Here is how I found the biaxial strain in the (0001) plane at which PtTe (R-3m) has a Fermi velocity of 7.69 ×10⁵ m/s, to within 0.01 ×10⁵ m/s. All runs were done with PBE in GPAW. Before these calculations, the structures were relaxed with rev-vdW-DF2. I should add that I can only run the calculations at 0, +0.5, +1 and +1.5 % and at nothing in between.

At 0 %, the first calculation came out at 7.75 ×10⁵ m/s. Since the starting run sat at the extreme end of the range and its result was already too high, the search could only move the other way. I tried +1 % next and got 7.70 ×10⁵ m/s. Since this lies within the tolerance, the search was complete after two runs.